Target: a mean nearest-neighbour distance of 2.458 Å, within 0.001 Å, for GaSe (P-6m2). Setting varied: biaxial strain in the (0001) plane. Method: PBE+D3(BJ) in GPAW 26.7.0. Only the settings -2.25, -1.5, -0.75 and 0 % can be computed.

Run one, at 0 %: 2.467 Å. It is known that stretching a crystal usually moves its atoms apart. The value so far is too high, so the search continues with -0.75 %, which yields 2.462 Å. A straight line through the last two runs reaches the target at about -1.35 %. The nearest available setting, -1.5 %, gives 2.458 Å. The result lies close enough to 2.458 Å, within the tolerance, and the search is complete.